Adjusting the biaxial strain in the (0001) plane to obtain the required volume per atom in MgZnO2 (R3m)

The aim is to find the biaxial strain in the (0001) plane at which the volume per atom of MgZnO2 (R3m) reaches 11.670 Å³, to within 0.020 Å³. This is answered with PBEsol calculations in VASP 6.6.1. Runs may be carried out at -1.6, -0.8, 0, +0.8 and +1.6 %, and at no other settings.

The search begins at -1.6 %, where the value is 11.621 Å³. The value so far is too low. Since stretching a crystal usually gives it more volume, the next setting lies on the side this indicates, and 0 % gives 11.858 Å³. The target therefore lies between the results at -1.6 % and 0 %, so the next run is at -0.8 %, between the two. It gives 11.740 Å³. The search ends without a match. Settings -1.6 % and -0.8 % are neighbours, and their results bracket the target of 11.670 Å³, yet both fall outside the tolerance. Of the two, -1.6 % comes closest, with 11.621 Å³, and linear interpolation puts the target at roughly -1.27 %.